Runs with PBEsol in VASP determine the biaxial strain in the (001) plane at which HfO2 (Pca2_1) has a maximum zone-centre phonon frequency without LO shift of 722.01 cm⁻¹, within 2.00 cm⁻¹. Only the settings 0, +1, +2 and +3 % are available for this search.

The search begins at 0 %, which yields 736.33 cm⁻¹.
The first result, from a setting at the end of the range, lies above the target. The remaining settings all lie on one side, and the search picks +1 % from them. This run returns 721.57 cm⁻¹.
This meets the target of 722.01 cm⁻¹ within the tolerance, so no further run follows.